**Control of the density of BC2N (Pmm2) by the share of N replaced by P**

At which share of N replaced by P does the density of BC2N (Pmm2) reach 3.365 g/cm³, within 0.008 g/cm³? PBEsol calculations in the unnamed plane-wave code answer this. Calculations are available only at the following settings: 0, 33.3, 66.7 and 100 %.

At 0 %, the first run yields 3.479 g/cm³. A value that is too high at an extreme setting leaves one direction open. The search moves to 33.3 %, which gives 3.428 g/cm³. A straight line through the two latest runs gives about 74 %. Rounded to the nearest setting, 66.7 %, the run yields 3.370 g/cm³. With this value inside the tolerance, the search is complete after three runs.